Search over share of Cd replaced by Zn for a target volume per atom in Ga2Cd3GeO8 (Cm)

This section determines the share of Cd replaced by Zn required for Ga2Cd3GeO8 (Cm) to reach a volume per atom of 12.400 Å³ within 0.100 Å³. All runs were performed in VASP at the PBE level. Runs can be carried out at 0, 33.3, 66.7 and 100 % and at no other settings.

The search was started at 66.7 %, where a value of 11.713 Å³ was obtained. Being below the target, this value calls for a second run to show which way to go. At 0 %, 12.722 Å³ was obtained. From a straight line through the last two points, the target is expected at approximately 21 %, so the nearest available setting, 33.3 %, was used next, giving 12.211 Å³. No setting meets the target. The target of 12.400 Å³ lies between the results for the neighbouring settings 0 % and 33.3 %, but neither is within the tolerance. The closest result, 12.211 Å³, was obtained with 33.3 %. Linear interpolation between the two results reaches the target at about 21 %.